The question was at which biaxial strain in the (001) plane the density of MnRu2Si (Heusler) reached 9.251 g/cm³, within 0.030 g/cm³. It was answered with PBEsol calculations in VASP. Runs were available for -1.5, 0, +1.5 and +3 %, and only for these.

The search began at 0 %, which gave 9.476 g/cm³.

+3 % was run next and gave 9.161 g/cm³. It lay on the side indicated by physics, since stretching a crystal usually lowers its density and the value so far had been too high.

A linear estimate from the last two runs put the target at about +2.1 %. The run was made at +1.5 %, the closest setting available, and gave 9.322 g/cm³.

The closest result was 9.322 g/cm³, obtained with +1.5 %. No setting fell within the tolerance: the neighbouring settings +1.5 % and +3 % gave results on either side of 9.251 g/cm³, and a straight line between them reached it at about +2.2 %.